The question here is which of 11 indium-doped crystals has a substitution energy of 6.6 eV, to within 0.3 eV. We calculate the substitution energy for one candidate at a time with PBE in VASP. Earlier calculations give the following distances to the site's neighbours for the candidates.

| candidate | crystal structure | defect | mean distance to neighbours (Å) |
|---|---|---|---|
| Li2ZnSi3 | P3m1 | In-doped, cell of 24 atoms | 2.728 |
| CdSe | zinc blende | In-doped, cell of 32 atoms | 2.746 |
| AlGa3Sb4 | Pm | In-doped, cell of 32 atoms | 2.830 |
| CdSnS3 | R-3 | In-doped, cell of 30 atoms | 2.615 |
| MgAl3B8 | P6/mmm | In-doped, cell of 48 atoms | 2.563 |
| LiPd3 | Cu3Au type | In-doped, cell of 32 atoms | 2.805 |
| Si7Ge2C3 | Cm | In-doped, cell of 36 atoms | 2.514 |
| Si3Ge | R3m | In-doped, +1.5% biaxial strain in the (0001) plane, cell of 28 atoms | 2.596 |
| ZrHfSi2O8 | I-4m2 | In-doped, cell of 48 atoms | 1.991 |
| HfSiO4 | I4_1/amd | In-doped, cell of 36 atoms | 2.280 |
| Sr3CrN3 | P6_3/m | In-doped, cell of 28 atoms | 2.176 |

Among indium-doped crystals, a larger distance to the site's neighbours has mostly gone with a lower substitution energy in earlier results. We use this to choose the next candidate. The search begins with In-doped Li2ZnSi3, giving 0.0 eV. Since the value is too low, a crystal with a smaller distance to the site's neighbours comes next. That is In-doped Sr3CrN3, at 2.176 Å, and it yields 2.8 eV. The result is too low. Choosing a smaller distance to the site's neighbours, we take In-doped ZrHfSi2O8, whose distance to the site's neighbours is 1.991 Å, and get 7.9 eV. Across three runs, nothing turned up. The results and the search rule together point to a distance to the site's neighbours somewhere between 1.991 Å and 2.176 Å, and no remaining candidate has a value there. Of those calculated, In-doped ZrHfSi2O8 came closest, with 7.9 eV.